## WMo3Se8 (P-6m2): transverse strain against strain along [1-100] under uniaxial stress

We look for the strain along [1-100] under uniaxial stress at which WMo3Se8 (P-6m2) has a transverse strain of -0.137 %. A deviation of up to 0.020 % is accepted. Each run is a GFN1-xTB calculation with tblite. Runs can be done at -1, -0.5, +0.5 and +1 % and nowhere else. Any answer has to come from one of these settings.

We start at +0.5 %. The result is -0.078 %. The search stands at a value that is too high. It is known that a crystal that is stretched in one direction usually shrinks across it. Following that, the next setting is +1 %. It gives -0.149 %.

This value is close enough to the target of -0.137 %. The search took two runs. For exactly -0.137 %, interpolation gives a setting of about +0.915 %.